## A search over pressure for a chosen mean nearest-neighbour distance of HfSi (NiAs type)

The aim was to find the pressure at which the mean nearest-neighbour distance of HfSi (NiAs type) reached 2.692 Å, within 0.002 Å. This was done with PET-OMat-S calculations in UPET. Runs were possible at 0, 1.5, 3, 4.5 and 6 GPa and at no intermediate or further settings.

The search began at 0 GPa, which gave 2.724 Å.
The result up to this point had been too high. As pressure usually brings the atoms closer together, 3 GPa lay on the side that should correct this, and it gave 2.702 Å.
A straight line through the last two runs reached the target at about 4.4 GPa. The nearest available setting was 4.5 GPa, which gave 2.692 Å.
This met the target within the tolerance, which concluded the search.